The question was which of 8 crystals that contain sodium had a band gap of 1.319 eV, within 0.200 eV. We calculated the band gap one candidate at a time, with r2SCAN in GPAW.

The formation energy of every candidate was already known from earlier calculations. Here they are.

```json
[
  {"candidate": "NaBi2 (cubic Laves)", "formation energy (eV/atom)": -0.136},
  {"candidate": "NaAsF4 (R-3m)", "formation energy (eV/atom)": -2.270},
  {"candidate": "Na3ScF6 (P2_1/c)", "formation energy (eV/atom)": -3.511},
  {"candidate": "Na2SrPbS4 (I-42m)", "formation energy (eV/atom)": -1.211},
  {"candidate": "NaAsNCl (R3m)", "formation energy (eV/atom)": -0.366},
  {"candidate": "Na2YAgBr6 (Fm-3m)", "formation energy (eV/atom)": -1.628},
  {"candidate": "K3NaCrCl6 (R-3m)", "formation energy (eV/atom)": -1.928},
  {"candidate": "BaNaHfBiO6 (P4_2/mmc)", "formation energy (eV/atom)": -2.415}
]
```

The choice followed earlier results for crystals that contain sodium. In these, the band gap was mostly smaller where the formation energy was higher. First came Na2SrPbS4. Its band gap was 2.082 eV. Above the target. A crystal with a higher formation energy was needed. We took NaAsNCl (-0.366 eV/atom), which gave 1.336 eV. This crystal met the target of 1.319 eV. The search ended.